The pressure giving BaSr2Hf4PbO12 (I4/mmm) a lattice parameter a of 5.77 Å (within 0.01 Å) is sought. Each run uses PBE in VASP. Runs are available only at 0, 5, 10 and 15 GPa.

Initial setting 0 GPa, result 5.88 Å. The result is too high, and pressure usually shortens the lattice parameters. That points to 10 GPa, which was run next and gives 5.77 Å. This is within the tolerance around the target of 5.77 Å, so the search ends here after two runs.